At which biaxial strain in the (0001) plane does TiB2 (P6/mmm) have a basal-plane product of resistivity and mean free path of 20.399 ×10⁻¹⁶ Ω m², to within 0.300 ×10⁻¹⁶ Ω m²? Calculations with PBEsol in the unnamed plane-wave code are used to answer this. For now, the runs are limited to the settings -1, 0, +1 and +2 %.

The search begins at 0 %, which gives 21.266 ×10⁻¹⁶ Ω m². The result lies above the target. To find out which way to move, a second run is made at +2 %, giving 27.820 ×10⁻¹⁶ Ω m². The last change moved away from the target, and -1 %, on the opposite side, gives 20.553 ×10⁻¹⁶ Ω m². The search is complete after three runs, since the value meets the tolerance.

The table below lists every run described above, in the order in which it was made.

<table>
<tr><th>strain (%)</th><th>basal-plane product of resistivity and mean free path (×10⁻¹⁶ Ω m²)</th></tr>
<tr><td>0</td><td>21.266</td></tr>
<tr><td>2</td><td>27.820</td></tr>
<tr><td>-1</td><td>20.553</td></tr>
</table>